We searched 14 crystals that contain scandium for one with a minimum direct gap of 0.677 eV, to within 0.100 eV. Candidates were calculated one after the other with PBEsol in the unnamed plane-wave code.

Earlier calculations give the formation energy of every candidate. These values are collected in the table below.

| candidate | formation energy (eV/atom) |
|---|---|
| Sc2Se3 (Immm) | −1.70 |
| ScZn3InO6 (R3m) | −1.94 |
| Sc2Ga5InN8 (P-42m) | −0.73 |
| Sc3GaInN5 (Imm2) | −1.19 |
| Sc5GaN6 (P-3m1) | −1.74 |
| ScGaSiGeO7 (P1) | −2.50 |
| LuYSc2O6 (Imm2) | −3.54 |
| ScBAsP (R3m) | −0.19 |
| YScCO (P6_3mc) | −1.86 |
| ScNbO4 (I4_1/a) | −3.13 |
| ScAl3O6 (R-3) | −3.11 |
| Y3Sc2InN6 (C2/m) | −1.52 |
| ScAgSe2 (I-42d) | −0.93 |
| ScAuC (P6_3mc) | 0.08 |

For crystals that contain scandium, earlier results indicate that the minimum direct gap is mostly smaller where the formation energy is higher. The choice of candidates follows this trend.

The search begins with ScNbO4. Its minimum direct gap is 3.621 eV. Since the result is too high, we moved to a higher formation energy and calculated ScAgSe2 (−0.93 eV/atom), obtaining 1.901 eV. This is above the target, so we turned to ScBAsP, whose formation energy of −0.19 eV/atom is higher. Its result is 0.695 eV. This crystal satisfies the target of 0.677 eV, which ends the search.